The task is to find the biaxial strain in the (001) plane at which WSe3 (P4/ncc) has a density of 6.140 g/cm³, within 0.004 g/cm³, using r2SCAN+D3(BJ) in VASP 6.6.1. Calculations are available only at the following settings: -1.5, -1, -0.5 and 0 %.

The search begins at 0 %, with a result of 6.114 g/cm³.

The value so far is too low. Since stretching a crystal usually lowers its density, the next run uses -0.5 %, which gives 6.140 g/cm³.

The result meets the target of 6.140 g/cm³ within the tolerance, so no further run is needed. The search took two runs.